### Finding the thickness of a film with (10-10) faces that gives K2TiF6 (P-3m1) the wanted electron affinity

The question addressed here is at which thickness of a film with (10-10) faces the electron affinity of K2TiF6 (P-3m1) reaches 2.244 eV, within 0.008 eV, and calculations with the unnamed plane-wave code at the r2SCAN level are used to answer it. It should be kept in mind that the available settings are limited to 4.9, 9.9, 14.8 and 19.8 Å.

At 9.9 Å, the initial calculation yields 2.392 eV. Being too high, the value calls for a second run to find the direction, and at 4.9 Å this yields 2.246 eV. Since this meets the target of 2.244 eV within the tolerance, the search ended here, having required two runs in all.